Here is the question. At which share of Zn replaced by Cd does the lattice parameter c of HgZnTe2 (Cm) reach 7.2875 Å, within 0.0100 Å? We answer it with PBEsol calculations in GPAW 26.7.0. Nothing between the listed points is computed. The available settings are 0, 33.3, 66.7 and 100 %.

First try: 33.3 %. That gives 7.3789 Å. We are above the target. To learn which way to move, we run at 66.7 %. The result is 7.4434 Å.

That made things worse. So we try 0 % instead, going the other way. It gives 7.2827 Å. That result falls inside the tolerance. The search ends here, with three runs in total. Between the runs, interpolation gives about 1.7 % for a value of exactly 7.2875 Å.